Here we're looking for the pressure that gives MgSiO3 (Cm) a lattice parameter a of 11.5829 Å, within 0.0300 Å. The calculations are done with PBEsol in VASP. We can only run it at 0, 2.5, 5 and 10 GPa, so those are the settings to pick from.

The first run, at 2.5 GPa, gives 11.8891 Å. So far the result is too high. The physics helps here: pressure usually shortens the lattice parameters. Following that, we pick 10 GPa, which comes out at 11.5880 Å. So 10 GPa is the answer, with 11.5880 Å. That took two runs.